Screening crystals that contain tellurium for a target band gap

The task is to identify, among 8 crystals that contain tellurium, a crystal whose band gap equals 0.27 eV within 0.02 eV. Calculations are performed with PBE+D2 in ABINIT 10.8.3 for one candidate at a time. The geometries entering the calculations had been obtained earlier by relaxation with PBE+D3(BJ).

For every candidate the mean atomic mass is known in advance, and it is given in the table below.

| candidate | structure | mean atomic mass (u) |
|---|---|---|
| Al2TeSe | R3m | 65.1 |
| Sb2Te3 | R-3m | 125.3 |
| ScAsTe2Se | R3m | 90.8 |
| Mo2Te3Se | P3m1 | 108.9 |
| Ga4TeSe2S | P3m1 | 74.6 |
| Mo2TeSe3 | P3m1 | 92.7 |
| Na4SrTe2F2 | P4/mmm | 52.5 |
| MoTeS | Cm | 85.2 |

For crystals that contain tellurium, earlier results indicate that a higher mean atomic mass mostly comes with a smaller band gap, so the next candidate is picked accordingly.

As the first candidate we take Ga4TeSe2S. Its band gap comes out at 0.59 eV. The result is above the target, so we continue with Mo2TeSe3, a candidate with a higher mean atomic mass (92.7 u), and obtain 0.56 eV. Because the last result is too high, we move to Mo2Te3Se, whose mean atomic mass of 108.9 u is higher. The calculation yields 0.43 eV. To bring the value down toward the target, a crystal with a higher mean atomic mass is chosen next: Sb2Te3, at 125.3 u, which gives 0.00 eV. The search ends here without a match. Judging from the results so far and the rule that guided the selection, the sought crystal should have a mean atomic mass between 108.9 u and 125.3 u, yet none of the untried candidates falls within that interval. The closest result was that of Mo2Te3Se, with 0.43 eV.